The question addressed here is what strain along [010] under uniaxial stress gives CrAlCl2O2 (Pmm2) a mean nearest-neighbour distance of 2.0838 Å, within 0.0020 Å. It is answered by a sequence of rev-vdW-DF2 calculations in VASP 6.6.1. Calculations are available only at the following settings: -1.5, 0, +1.5 and +3 %.

The initial setting is 0 %, and the corresponding result is 2.0623 Å. So far the result is too low. It is known that stretching a crystal usually moves its atoms apart. The search therefore moves to +3 %, which yields 2.0831 Å. This meets the target: at +3 % the value is 2.0831 Å, after two runs in total.